Search over biaxial strain in the (110) plane for the wanted strain normal to the plane of InP (zinc blende)

This part of the work searches over biaxial strain in the (110) plane for InP (zinc blende) until its strain normal to the plane matches 1.47 % to within 0.10 %, using PBEsol calculations in Quantum ESPRESSO 7.5. We can carry out the calculations at -2, -1, +1 and +2 %, and at no other settings.

We started at -1 % and got 0.74 %. So far the result is too low. Since a crystal that is stretched in a plane usually gets thinner across it, we moved to -2 % next, and that gave 1.53 %. With that inside the tolerance, we can stop. The search used two runs altogether. By interpolation between the runs, exactly 1.47 % lies at about -1.92 %.